This page records a search among 9 crystals that contain gallium for a density of states near the Fermi level of 0.34 states/eV per atom (tolerance 0.02 states/eV per atom). Each candidate was calculated individually with LDA as implemented in PySCF 2.15.1. All calculations start from structures relaxed with PBE.

The known mean atomic masses of the candidates are as follows.

```
candidate   structure  mean atomic mass (u)
Ga2PN            P3m1                    46
Ga2In2SbN3       Amm2                    67
GaBBi2           P3m1                   125
AlGaAsN        Pmc2_1                    46
MnGa           P4/mmm                    62
AlGaAsN          Pmm2                    46
AlGaSbN          Pmm2                    58
LaLuCrGa6       F-43m                    87
LaSmCrGa6       F-43m                    84
```

For crystals that contain gallium, earlier results indicate that the density of states near the Fermi level is mostly higher where the mean atomic mass is higher. The choice of candidates follows this tendency. The first candidate is AlGaAsN (Pmm2), whose density of states near the Fermi level comes out as 0.16 states/eV per atom. To raise the result, a candidate with a higher mean atomic mass is needed. AlGaSbN, at 58 u, gives 0.33 states/eV per atom. This is the crystal that was looked for, and the search concludes after two runs.